Dependence of the uniaxial stress of In2SbN (R3m) on strain along [11-20] under uniaxial stress

At which strain along [11-20] under uniaxial stress does the uniaxial stress of In2SbN (R3m) come to 0.7 GPa, within 0.1 GPa? We answer this with PBEsol calculations in VASP 6.6.1. Calculations are available only at -1.5, -0.75, +0.75 and +1.5 %.

At +0.75 %, the first calculation yields 0.3 GPa.

The value so far is too low. Since more stretching needs more tensile stress, the next run used +1.5 %, which gave 0.7 GPa.

This value falls within the tolerance, and no further runs are needed.